Among 12 crystals with the cubic perovskite structure, we look for one whose longitudinal speed of sound equals 7.994 km/s within 0.100 km/s. The chgnet package calculates the longitudinal speed of sound at the CHGNet 0.3.0 level for one candidate at a time.

Each candidate's mean atomic mass is already known and appears below.

```
candidate	mean atomic mass (u)
BaZrO3	55
CsMnF3	49
SrRuO3	47
BaNbO3	56
SrZrO3	45
CsSnF3	62
MgTaO3	51
BaIrO3	76
MgSnO3	38
PbZrO3	69
BaRuO3	57
MgVO3	25
```

Earlier results for crystals with the cubic perovskite structure show that a higher mean atomic mass mostly goes with a lower longitudinal speed of sound. This guides the choice of the next candidate.

1. We start with SrZrO3, which gives 6.756 km/s.
2. The result falls short of the target. We move to a lower mean atomic mass and take MgSnO3 (38 u), which yields 7.419 km/s.
3. That is too low, so the next candidate has a lower mean atomic mass: MgVO3, at 25 u. It gives 8.064 km/s.

This crystal satisfies the target of 7.994 km/s within the tolerance, and the search closes after three runs.